The goal here is to find, among 9 crystals of three elements, one with an effective hole mass of 0.14 mₑ, within 0.03 mₑ. Candidates were calculated one after another with AM05 in SIESTA. Earlier calculations give the following values of band gap for the candidates.

| candidate | structure | band gap (eV) |
|---|---|---|
| Mg3Zn5O8 | Pm | 1.43 |
| CaSiO3 | cubic perovskite | 3.60 |
| Cs4I3Br | Im-3m | 3.97 |
| NaAgS | Cmcm | 1.69 |
| MgZn4O5 | I-4m2 | 1.24 |
| TaAgO3 | cubic perovskite | 1.75 |
| Si5Ge2Sn | Cm | 0.32 |
| Zn3Sn2O5 | Imm2 | 1.65 |
| LuBO3 | R-3c | 5.08 |

For crystals of three elements, previous calculations suggest a simple rule: where the band gap is larger, the effective hole mass is mostly larger. The next candidate is picked accordingly. First in line is TaAgO3. Its effective hole mass is 1.57 mₑ. Too high, so we looked for a smaller band gap. The choice is Si5Ge2Sn, whose band gap is 0.32 eV, and the result is 0.15 mₑ. That settles it. This crystal is the one looked for, after two runs in total.